Using VASP with LAK, we calculate the band gap of 9 crystals of space group P2_1/c, one at a time, until one reaches 2.4 eV within 0.1 eV. Before the calculations, the structures were relaxed using r2SCAN. We list the known mean atomic mass for each candidate here.

```
candidate  mean atomic mass (u)
SnSiO4                    35.13
IrSnSe                   129.97
NaHSeO4                   23.85
NbGaO4                    37.77
Zn2SiSnO6                 37.35
RhBi2                    173.62
TaFeO4                    50.13
ZnSnN2                    53.03
MnSe2O6                   34.32
```

Earlier results for crystals of space group P2_1/c show that those with a higher mean atomic mass mostly have a smaller band gap, which guides our choice among them. The first result, for Zn2SiSnO6, is 3.2 eV. The value is above the target. The next candidate should have a higher mean atomic mass. ZnSnN2 has 53.03 u, and it gives 0.8 eV. The last two results point, on a straight line, to a mean atomic mass of about 42.58 u. The nearest remaining crystal is NbGaO4, with 37.77 u, giving 2.4 eV. That matches the target of 2.4 eV, so this is the crystal sought.